## Which thickness of a film with (111) faces gives Na2S (antifluorite) the wanted band gap

I looked for the thickness of a film with (111) faces at which the band gap of Na2S (antifluorite) comes to 2.854 eV, within 0.007 eV, using r2SCAN in GPAW. The setup allows runs at 3.8, 7.5, 11.3 and 15.1 Å and at no other settings.

Run one, at 11.3 Å: 2.973 eV. Since the result is too high and a single run shows no direction, I ran 7.5 Å next. It gives 2.947 eV. The last step went the right way but not far enough, so the next run is at 3.8 Å, further on. It gives 2.849 eV. This meets the target of 2.854 eV within the tolerance, and the search stops after three runs.